We wanted to find the share of Sr replaced by Pb at which SrSe (rock salt) had a longitudinal speed of sound of 3.7 km/s, give or take 0.1 km/s. For that we ran PBEsol in VASP. Only the settings 0, 25, 75 and 100 % are admissible for the calculations.

The first run, at 0 %, gave 4.3 km/s. That first run, at the outermost setting, gave a value that was too high. Nothing lay past it, so we went the other way to 25 %, and the result was 3.9 km/s.

We were moving the right way without getting there yet, so we pushed on to 100 % and got 3.3 km/s. With the target caught between the runs at 25 % and 100 %, the next step was 75 %, between them. The result was 3.4 km/s. So the search ended without a setting that hit 3.7 km/s. The results for 25 % and 75 % sat on either side of it, and no setting lay between those two. Neither was within the tolerance. The nearer was 25 %, giving 3.9 km/s. By linear interpolation the target would have been reached at about 45 %.